We looked for the share of Pt replaced by Co that brings the density of states near the Fermi level of FeNiPt2 (Pmm2) to 1.048 states/eV per atom, with a tolerance of 0.009 states/eV per atom, using PBEsol in SIESTA. The runs were limited to 0, 25, 50, 75 and 100 %, so no other settings were available to us.

At 100 %, the result is 1.067 states/eV per atom. The value from the first run, at the extreme setting, was too high. With only one direction left to go, we moved on to 75 %. This run gave 1.021 states/eV per atom. We could not find a setting that hits 1.048 states/eV per atom within the tolerance. It sits between the results of the neighbouring settings 75 % and 100 %. Of these, 100 % comes closest with 1.067 states/eV per atom. Drawing a straight line between them suggests the target would be reached at about 90 %.